## Setting the shortest interatomic distance of MnSi (P2_13) through the choice of pressure

For MnSi (P2_13), which pressure brings the shortest interatomic distance to 2.237 Å, within 0.003 Å? Each trial is a PBE calculation in the unnamed code. The available settings are -2, -1, 0, 0.9, 1.8, 2.1, 4.5, 9, 15, 18, 22.5, 30 and 45 GPa. There are no runs at any other setting.

Starting point: 0 GPa, which gives 2.279 Å. We know that pressure usually brings the atoms closer together. With the current value too high, that points to 4.5 GPa, and the run there gives 2.266 Å. A linear estimate from the last two runs gives about 14.54 GPa. The closest available setting is 15 GPa, and it gives 2.239 Å. 15 GPa gives 2.239 Å, which meets the target of 2.237 Å. That took three runs.